**Finding the share of P replaced by N that gives TaNbP2 (C2) a chosen Poisson's ratio**

Let me now determine at which share of P replaced by N the Poisson's ratio of TaNbP2 (C2) equals 0.2399 to within 0.0020. I calculate it with PET-OMAD-S, running UPET. Keep in mind that the only settings I am able to compute are 33.3, 66.7, 83.3 and 100 %.

My first calculation is at 83.3 %. It gives 0.2503. That is too high, and a single run does not tell me which way to go, so I try 33.3 % next. This gives 0.2849. A straight line through the last two runs reaches the target at about 98 %. The nearest setting available is 100 %, which gives 0.2395. This is near enough to 0.2399, and the search is finished.